We ask which of 12 sheets that contain iodine has an electron affinity of 3.028 eV, within 0.100 eV. The electron affinity is calculated with LDA in SIESTA, one candidate at a time. Each candidate's mean nearest-neighbour distance is known from earlier calculations. These values are shown below.

<table>
<tr><th>candidate</th><th>form</th><th>mean nearest-neighbour distance (Å)</th></tr>
<tr><td>PbI2</td><td>4 layers</td><td>3.199</td></tr>
<tr><td>KI</td><td>single layer</td><td>3.373</td></tr>
<tr><td>HfIN</td><td>2 layers</td><td>2.416</td></tr>
<tr><td>RbI</td><td>single layer</td><td>3.520</td></tr>
<tr><td>LiIO4</td><td>single layer</td><td>1.854</td></tr>
<tr><td>ZrIN</td><td>2 layers</td><td>2.393</td></tr>
<tr><td>YIO</td><td>2 layers</td><td>2.577</td></tr>
<tr><td>MgI2</td><td>3 layers</td><td>2.902</td></tr>
<tr><td>CuI</td><td>single layer</td><td>2.585</td></tr>
<tr><td>MgIBr</td><td>single layer</td><td>2.750</td></tr>
<tr><td>CdI2</td><td>turned 180°, I over a deeper I</td><td>2.955</td></tr>
<tr><td>InI</td><td>single layer</td><td>3.161</td></tr>
</table>

Among sheets that contain iodine, a larger mean nearest-neighbour distance has mostly gone together with a smaller electron affinity in earlier results, and the search makes use of this. For CuI, the first candidate, the calculated electron affinity is 2.114 eV. Since the value is too low, we move to a crystal with a smaller mean nearest-neighbour distance, namely ZrIN at 2.393 Å. Its result is 4.658 eV. From a linear estimate based on the last two results, the target should lie at a mean nearest-neighbour distance near 2.516 Å. The nearest remaining candidate, YIO at 2.577 Å, gives 3.044 eV. This crystal is therefore the one being looked for, and the search stops.